We want a crystal among 13 crystals that contain zirconium whose formation energy is −1.433 eV/atom to within 0.100 eV/atom. Each candidate is calculated separately with PBE in the unnamed plane-wave code. Each candidate's mean nearest-neighbour distance is already available from earlier calculations, as shown here.

\begin{tabular}{lrr}
\hline
candidate & structure & mean nearest-neighbour distance (Å) \\
\hline
ZrWAs2O2 & Cm & 2.145 \\
ZrPdP2 & P4/nmm & 2.606 \\
Sr4Zr3SnO12 & P4/m & 2.198 \\
ZrWSi & P-62m & 2.642 \\
Zr3TiO8 & I4/mmm & 2.159 \\
Zr3GeO8 & I4/mmm & 2.158 \\
ZrHf & WC type & 3.165 \\
ZrHfTiGeO8 & I-4 & 1.881 \\
ZrHfCN & C2/m & 2.299 \\
ZrWO5 & Pmm2 & 1.888 \\
Zr2Hf2NbVN6 & P3m1 & 2.216 \\
Zr3HfO8 & I4/mmm & 2.210 \\
ZrSiO4 & P2/c & 1.824 \\
\hline
\end{tabular}

Earlier results for crystals that contain zirconium show that those with a larger mean nearest-neighbour distance mostly have a higher formation energy. This guides the choice.

1. The first calculation, for Zr3TiO8, gives a formation energy of −3.171 eV/atom.
2. The result lies below the target. A crystal with a larger mean nearest-neighbour distance comes next, ZrPdP2 (2.606 Å), and gives −0.849 eV/atom.
3. The result lies above the target. A crystal with a smaller mean nearest-neighbour distance comes next, Zr2Hf2NbVN6 (2.216 Å), and gives −1.432 eV/atom.

This crystal is the one that was looked for, so the search ends after three runs.